### Finding the pressure that gives ScInCdO4 (R3m) a wanted band gap

We want the band gap of ScInCdO4 (R3m) to be 1.321 eV, within 0.008 eV, and vary the pressure to get there. The calculations use PBEsol in VASP. The available settings are 0, 2.5, 5, 7.5 and 10 GPa. Runs at other values are not possible.

Starting at 10 GPa, the value comes out as 1.396 eV.

Next run: 7.5 GPa, which gives 1.358 eV. It was chosen because the first run used a setting at one end of the range and gave too high a value, so all remaining candidates lie on one side.

A linear estimate through the two latest runs points to about 5.1 GPa. Taking the nearest setting, 5 GPa, we obtain 1.319 eV.

Since this lies within the tolerance, the setting is accepted and the search ends.

For reference, here are the runs described above, listed in the order they were done.

```
pressure (GPa)  band gap (eV)
10                      1.396
7.5                     1.358
5                       1.319
```